## Crystals of three elements with a prescribed maximum zone-centre phonon frequency without LO shift

Which of the 12 crystals of three elements has a maximum zone-centre phonon frequency without LO shift of 492 cm⁻¹, within 20 cm⁻¹, is found by calculating candidates in turn with PET-OMat-S+D3(BJ) in UPET 0.3.1. Previous calculations provide the mean nearest-neighbour distance of all candidates. They are collected in the following table.

```
candidate             mean nearest-neighbour distance (Å)
WMoO4 (Cm)                                           2.05
Sc2SeS2 (P-3m1)                                      2.45
LaAgSe2 (P2_12_12_1)                                 2.75
InB6N7 (Fmm2)                                        1.48
BiSbSe3 (C2/m)                                       2.85
Rb2ICl (P4/mmm)                                      3.56
WMoO4 (P-6m2)                                        2.06
Ga3InS4 (P3m1)                                       2.40
BiSbS3 (R3m)                                         2.73
LiZnN (half-Heusler)                                 2.10
Zn3HgSe4 (Pm)                                        2.48
HfSeS (P2/m)                                         2.58
```

Within crystals of three elements, earlier results show that candidates with a larger mean nearest-neighbour distance mostly have a lower maximum zone-centre phonon frequency without LO shift. The next candidate is chosen accordingly. The first candidate is Ga3InS4. Its maximum zone-centre phonon frequency without LO shift comes out at 343 cm⁻¹. Too low, so a smaller mean nearest-neighbour distance is chosen: LiZnN, at 2.10 Å. Result: 484 cm⁻¹. The result is within the tolerance, so this is the crystal that was looked for.